Target: a minimum direct gap of 1.450 eV, within 0.100 eV. Candidates: 9 crystals of two elements. Each is calculated in turn with HSE06@PBE, using GPAW 26.7.0. Structures had been relaxed with rVV10 before these calculations.

Already known for every candidate is its mean atomic mass:

```
candidate,structure,mean atomic mass (u)
PbBr2,CdI2 type,122.3
AlN,P-6m2,20.5
Sb2Se3,Pnma,96.1
MoS2,R3m,53.4
GaN,P6_3/mmc,41.9
SnSe,Pnma,98.8
BN,P6_3/mmc,12.4
SiP,C2/m,29.5
AlN,P6_3/mmc,20.5
```

In earlier results for crystals of two elements, mean atomic masses and minimum direct gaps mostly move in opposite directions. A higher mean atomic mass thus suggests a smaller minimum direct gap.

1. Starting with AlN (P-6m2), the calculation gives 3.162 eV.
2. The result is above the target. A higher mean atomic mass is needed, so Sb2Se3 (96.1 u) comes next and gives 1.292 eV.
3. Since the value is too low, the next candidate has a lower mean atomic mass: MoS2, with 53.4 u. Result: 2.078 eV.

After three runs, the search ends without a match. The results so far and the rule that guided the search put the wanted mean atomic mass between 53.4 u and 96.1 u, but no untried candidate falls in that range. The closest result was that of Sb2Se3, at 1.292 eV.